Which of 10 crystals that contain sulfur has a band gap of 0.667 eV, within 0.030 eV? The band gap is calculated with rev-vdW-DF2 in Quantum ESPRESSO 7.5, one candidate at a time.

The following table lists the mean nearest-neighbour distance of each candidate, taken from earlier calculations.

```json
[
  {"candidate": "GeS (R3m)", "mean nearest-neighbour distance (Å)": 2.5584},
  {"candidate": "Ge2Sn2AsS2Cl (Pm)", "mean nearest-neighbour distance (Å)": 2.5001},
  {"candidate": "ReMo3S8 (Pmm2)", "mean nearest-neighbour distance (Å)": 2.4019},
  {"candidate": "Si2Sb2Te3S3 (P1)", "mean nearest-neighbour distance (Å)": 2.4068},
  {"candidate": "Ga3AsSeS2 (Cm)", "mean nearest-neighbour distance (Å)": 2.5074},
  {"candidate": "HgSnS2 (P-6m2)", "mean nearest-neighbour distance (Å)": 2.5675},
  {"candidate": "Ge3SnTe2S2 (Pm)", "mean nearest-neighbour distance (Å)": 2.5543},
  {"candidate": "BiS (P-3m1)", "mean nearest-neighbour distance (Å)": 2.8438},
  {"candidate": "Al2SeS (P-6m2)", "mean nearest-neighbour distance (Å)": 2.3962},
  {"candidate": "HfPtS4 (P-3m1)", "mean nearest-neighbour distance (Å)": 2.4742}
]
```

Since earlier results for crystals that contain sulfur show that those with a larger mean nearest-neighbour distance mostly have a smaller band gap, the mean nearest-neighbour distance of each candidate offered a guide to where its band gap would lie.

The first result is that of HgSnS2: 0.000 eV. This is too low, so a crystal with a smaller mean nearest-neighbour distance is next: Al2SeS, whose mean nearest-neighbour distance is 2.3962 Å. It gives 1.245 eV. The last two results, joined by a straight line, point to a mean nearest-neighbour distance of about 2.4757 Å. Running HfPtS4 (2.4742 Å), the nearest remaining, gives 0.619 eV. With the value too low, a candidate with a smaller mean nearest-neighbour distance follows. Si2Sb2Te3S3, whose mean nearest-neighbour distance is 2.4068 Å, gives 0.647 eV. The crystal therefore meets the condition, and no further candidates need to be checked.